### Search among crystals of space group C2/m for a specified minimum direct gap

This search concerns 11 crystals of space group C2/m, of which one with a minimum direct gap within 0.20 eV of 0.87 eV is to be found. Each candidate is evaluated separately in VASP with optB88-vdW. Prior to these calculations, the structures had been relaxed using PBE.

Known values of the mean atomic mass for all candidates are given in the following table.

\begin{tabular}{lr}
\hline
candidate & mean atomic mass (u) \\
\hline
RbAu3S2 & 123 \\
MgSiO3 & 20 \\
NaAu3S2 & 113 \\
KAu3S2 & 116 \\
Al2O3 & 20 \\
Sc5InN6 & 35 \\
AgAu3S2 & 127 \\
MgGeO3 & 29 \\
MgSnO3 & 38 \\
AlGa6N7 & 39 \\
NaAuBr3 & 92 \\
\hline
\end{tabular}

In earlier results for crystals of space group C2/m, the mean atomic mass and the minimum direct gap mostly move in opposite directions: a higher mean atomic mass goes with a smaller minimum direct gap. This trend is used in selecting the next candidate. Starting with Sc5InN6, a value of 1.28 eV was obtained. To bring the value down, the search moved to a higher mean atomic mass: MgSnO3, with 38 u, gave 2.14 eV. Against the expected trend, MgSnO3 moved the value further from the target. Factors other than the mean atomic mass therefore play a part, and the search goes on. Since the value was above the target, NaAuBr3 was tried next, with a higher mean atomic mass of 92 u. The result was 0.37 eV. To bring the value up, the next pick had a lower mean atomic mass. It was AlGa6N7, whose mean atomic mass was 39 u, and the result was 0.84 eV. The value falls within the tolerance, so the search was stopped at this crystal.